Calculations with rev-vdW-DF2 in Quantum ESPRESSO, one candidate at a time, look for a volume per atom of 42.2 Å³ within 0.5 Å³ among 10 crystals of three elements.

Candidates and their known mean atomic mass:

\begin{tabular}{lr}
\hline
candidate & mean atomic mass (u) \\
\hline
SnPbI4 (C2/m) & 138.9 \\
PdWTe4 (P-3m1) & 133.4 \\
Si2Ge3C3 (P3m1) & 38.8 \\
AlB2N3 (C2/m) & 15.1 \\
GePb5C4 (R3m) & 115.7 \\
ReTeSe (P-6m2) & 130.9 \\
Ga4TeSe3 (P3m1) & 80.4 \\
Mo4Te5S3 (Cm) & 93.2 \\
Ge2SeS3 (P3m1) & 53.4 \\
WMoTe4 (Pmmn) & 131.7 \\
\hline
\end{tabular}

Previous results for crystals of three elements mostly pair a higher mean atomic mass with a larger volume per atom, and candidates are chosen accordingly.

1. First candidate: Ge2SeS3, 20.6 Å³.
2. Since the target is undershot, the next candidate is PdWTe4, whose mean atomic mass is higher at 133.4 u, and it returns 26.5 Å³.
3. Since the result falls short, the next pick has a higher mean atomic mass: SnPbI4 at 138.9 u, yielding 42.2 Å³.

This crystal is the one looked for, and the search ends here.